## The biaxial strain in the (001) plane needed for a target volume per atom in CoCu2AuSn4 (P2/m)

The question for this entry: at which biaxial strain in the (001) plane does the volume per atom of CoCu2AuSn4 (P2/m) reach 18.385 Å³, within 0.030 Å³? We answer it with PBEsol calculations in VASP. Only -3, -2, -1 and 0 % are available as settings for a run.

The first run, at 0 %, gives 18.763 Å³. The value so far is too high. Since stretching a crystal usually gives it more volume, the next setting to try is -2 %, which gives 18.445 Å³. Since the last step fell short, the next setting is -3 %, beyond it. It yields 18.302 Å³. We stop here with no setting that works. The results for -3 % and -2 % lie on either side of 18.385 Å³, and these two settings are next to each other, so there is nothing in between to try. Neither is within the tolerance. The closest is -2 %, giving 18.445 Å³, and a straight line between the two results crosses the target at about -2.4 %.